In this exercise, we search 10 crystals that contain caesium for one with a volume per atom of 18.3 Å³, to within 0.6 Å³. Each candidate is calculated separately with PBEsol in Quantum ESPRESSO 7.5. Before starting, here is the mean atomic mass of every candidate:

```
candidate     structure  mean atomic mass (u)
CsRbNa2Be2F8         P3                 31.03
CsRbInAgBr6       F-43m                 92.05
CsMnCl3             R3m                 58.84
CsAu2Br3           Cmcm                127.76
Cs2LiMoF6         Fm-3m                 48.27
CsRbHfF6           P3m1                 56.76
CsK3Ag4F12         P422                 45.48
Cs2Pt3Se4          Fmmm                129.66
CsReN2F2           C2/c                 64.19
CsPbBrCl2        P4/mmm                 98.18
```

Earlier results tell us something useful here: among crystals that contain caesium, the volume per atom is mostly larger when the mean atomic mass is higher. The choice of candidates follows this trend.

We start with CsRbInAgBr6. Its volume per atom is 32.2 Å³. The value is too high, so we choose CsRbNa2Be2F8, which has a lower mean atomic mass of 31.03 u. The calculation gives 17.1 Å³. A linear estimate gives a mean atomic mass of about 35.88 u for the target. The nearest remaining candidate is CsK3Ag4F12 (45.48 u), which gives 16.3 Å³. Unexpectedly, CsK3Ag4F12 lands further from the target than before. The mean atomic mass alone does not decide the result. We keep searching. Since we are below the target, we move to a higher mean atomic mass and try CsRbHfF6, with a mean atomic mass of 56.76 u. This gives 18.3 Å³. That meets the target of 18.3 Å³ within the tolerance, so this is the crystal we wanted.